Question: at which biaxial strain in the plane normal to [001] does the band gap of ZnCu2GeS4 (I-4) reach 0.66 eV, within 0.01 eV? Calculations with PBEsol in the unnamed code are used to answer it. The available settings are restricted to -3.99, 0, +0.39 and +4.74 %.

The search starts at 0 %, which gives 0.60 eV.

Since the value is too low and its dependence on the setting is not yet known, a second run is made at +0.39 %. It gives 0.58 eV.

The value moved away from the target, so the setting is changed the other way, to -3.99 %. Result: 0.66 eV.

That lies within the tolerance, so no further run is needed. Total: three runs.